### The biaxial strain in the (0001) plane required for a given minimum direct gap of ZrSiC2 (P3m1)

The question considered here is at which biaxial strain in the (0001) plane the minimum direct gap of ZrSiC2 (P3m1) reaches 1.244 eV, to within 0.020 eV. It is answered by calculations with HSE06 in VASP. The crystal structures had previously been relaxed with PBEsol, and these calculations were made on the relaxed structures. Calculations can be performed only at the following settings: -2, -1, 0, +1 and +2 %.

The first run, at +2 %, gives 1.534 eV.

The first run used a setting at one end of the available range, and its result was too high. Only settings on one side therefore remain, and the next run uses +1 %, which gives 1.438 eV.

On a linear estimate from the preceding two runs, the target should be met near -1.0 %. The next run is at -1 %, the nearest setting available, and gives 1.254 eV.

This result agrees with the target of 1.244 eV within the tolerance, and the search ends after three runs.